Question: which of 12 crystals that contain nitrogen has a shear modulus of 72.99 GPa, within 5.00 GPa? The shear modulus is calculated with MACE-MPA-0 in MACE, one candidate at a time. Values of the formation energy from earlier calculations are given for each candidate in the table below.

```json
[
  {"candidate": "CaPCN", "structure": "R3m", "formation energy (eV/atom)": -0.4587},
  {"candidate": "Mn2Fe2N", "structure": "Pmma", "formation energy (eV/atom)": -0.1351},
  {"candidate": "HfNb3N4", "structure": "Pm-3m", "formation energy (eV/atom)": -1.1486},
  {"candidate": "Li2Pd3SN8", "structure": "R-3m", "formation energy (eV/atom)": 0.8984},
  {"candidate": "Zr2VN3", "structure": "Immm", "formation energy (eV/atom)": -1.4496},
  {"candidate": "Fe8CN", "structure": "Fm-3m", "formation energy (eV/atom)": 0.0213},
  {"candidate": "YSc2InN4", "structure": "P4mm", "formation energy (eV/atom)": -1.2932},
  {"candidate": "HfTi5N6", "structure": "C2/m", "formation energy (eV/atom)": -1.7751},
  {"candidate": "Nb2CrCN2", "structure": "P-3m1", "formation energy (eV/atom)": -0.6811},
  {"candidate": "ZrTaSiN", "structure": "R3m", "formation energy (eV/atom)": -0.7667},
  {"candidate": "HfTiNb2N4", "structure": "Pmm2", "formation energy (eV/atom)": -1.4108},
  {"candidate": "Zr3Hf4N7", "structure": "R-3m", "formation energy (eV/atom)": -1.7918}
]
```

For crystals that contain nitrogen, earlier results indicate that the shear modulus is mostly lower when the formation energy is higher. This is used to select candidates.

1. ZrTaSiN is taken first. Result: 41.43 GPa.
2. Too low. Moving to a lower formation energy, YSc2InN4 (−1.2932 eV/atom) is calculated next and gives 115.60 GPa.
3. A straight line through the previous two results gives a formation energy of about −0.9907 eV/atom for the target. Next is HfNb3N4 (−1.1486 eV/atom), the nearest remaining, with 70.97 GPa.

This is within the tolerance of the target, so this crystal is the one sought.